The following runs, performed with PBEsol in VASP, seek the pressure that brings the lattice parameter a of AlInP2 (R3m) to 3.986 Å, with a tolerance of 0.003 Å. Calculations are available only at the following settings: 0, 0.5, 1 and 2 GPa.

The search begins at 0 GPa, where the result is 4.010 Å. So far the result is too high. It is known that pressure usually shortens the lattice parameters. The search therefore moves to 0.5 GPa, which yields 4.001 Å. A linear estimate based on the last two results places the target near 1.33 GPa. The closest setting that can be used is 1 GPa, and it yields 3.992 Å. Although the last step brought the value closer to the target, it was insufficient, and a run at 2 GPa, further along, follows. It yields 3.976 Å. No available setting meets the tolerance. The target of 3.986 Å lies between the results for the neighbouring settings 1 GPa and 2 GPa, but neither is close enough. The closer of the two is 1 GPa, with 3.992 Å. Linear interpolation between the two results reaches the target at about 1.37 GPa.